The question here is which of 11 crystals of space group Pc has a minimum direct gap of 3.70 eV, within 0.08 eV. The minimum direct gap is calculated with PBE in CP2K 2026.2, one candidate at a time. We already have the formation energy of every candidate from earlier calculations. These values are:

\begin{tabular}{lr}
\hline
candidate & formation energy (eV/atom) \\
\hline
Cd2SiSnN4 & -0.0849 \\
ZrWN2O2 & -1.7510 \\
ZrTiO4 & -3.2128 \\
ZrSnO4 & -2.3829 \\
TaSbP4O10 & -1.6345 \\
TaBiP4O10 & -1.6607 \\
Zn2SiSnN4 & -0.3023 \\
LuTaO4 & -3.2475 \\
TaAsP4O10 & -1.6326 \\
Os2P2NCl & 0.1082 \\
WSnO5 & -1.7110 \\
\hline
\end{tabular}

We rely on a trend seen in earlier results for crystals of space group Pc. Those with a higher formation energy mostly have a smaller minimum direct gap.

We start with ZrSnO4. Its minimum direct gap is 2.80 eV. Since the value falls short of the target, LuTaO4 was taken next because of its lower formation energy of -3.2475 eV/atom. The result is 3.68 eV. That matches the target of 3.70 eV, so this crystal is the one sought.